# Search of crystals that contain lead for a wanted maximum zone-centre phonon frequency without LO shift

It was to be found which of 12 crystals that contain lead reaches a maximum zone-centre phonon frequency without LO shift of 168.2 cm⁻¹, within 20.0 cm⁻¹. For this, the candidates were calculated one at a time with PET-OMat-S, using UPET. From earlier calculations, the following values of bulk modulus are available for the candidates:

```
candidate     structure  bulk modulus (GPa)
Si3Pb3N8             C2              128.01
Ge12SnPb3            Pm               47.19
GePb2             P-3m1               30.78
Mg2Pb      antifluorite               31.76
SiGe2Pb              Cm               48.88
Si5Pb               P-1               68.11
Cu3Pb              R-3m               88.96
Si6PbC               P1               85.96
Si3Pb2             C2/m               49.39
Ge7Pb              Pmm2               49.60
HfFe2PbO6            R3              131.42
CdPb2Te3          P-3m1               39.19
```

Among crystals that contain lead, earlier results indicate that the maximum zone-centre phonon frequency without LO shift is mostly higher where the bulk modulus is higher. This served as a guide in the search.

The search was started with Si3Pb3N8, which gave 889.2 cm⁻¹. Too high a result was obtained, and the next candidate, GePb2, was picked for its lower bulk modulus of 30.78 GPa. Its result is 163.9 cm⁻¹. This crystal is therefore the one that was looked for, and the search was ended there.